Search over thickness of a film with (110) faces for a target band gap in PbTe (rock salt)

This section follows a search for the thickness of a film with (110) faces that brings the band gap of PbTe (rock salt) to 0.961 eV, with a tolerance of 0.020 eV, based on PBE runs in Quantum ESPRESSO. Runs are available at 4.6, 9.3, 13.9 and 18.6 Å and at no other settings, which means the setting in question can only be one of these.

A first calculation at 4.6 Å yields 1.162 eV.

The first run sat at one end of the available settings, and its value came out too high. That left settings on one side only, so the search moved to 9.3 Å, which gave 0.956 eV. Since the value is within the tolerance, the search ends at this run, having used two runs in total.